At which share of Hf replaced by Zr does the formation energy of HfWN2 (P-6) reach -1.212 eV/atom, within 0.001 eV/atom? This is answered here by calculations with PBEsol in VASP. Calculations are available only at the following settings: 0, 33.3, 66.7 and 100 %.

At 66.7 %, the starting point, the result is -1.197 eV/atom.
Too high so far. A second point is needed to see the direction, and the run at 33.3 % gives -1.202 eV/atom.
Going on in the same direction, the next calculation is at 0 %. It gives -1.212 eV/atom.
The value is within the tolerance, which completes the search after three runs.